Using AM05 in VASP 6.6.1, we look for the biaxial strain in the (0001) plane that brings the minimum direct gap of AlIn2N3 (P3m1) to 0.366 eV, within 0.006 eV. The crystal structures were relaxed beforehand with PBE. The runs are restricted to -2, -1, 0, +1 and +2 %. No other settings can be used.

A first calculation at 0 % yields 0.338 eV. That falls short of the target. To find out which way to go, we add a run at +2 %, and it gives 0.378 eV. From a straight line through the last two runs, the target should lie near +1.4 %. A run at +1 %, the nearest setting on offer, gives 0.363 eV. That is close enough to the target of 0.366 eV, and the search stops after three runs.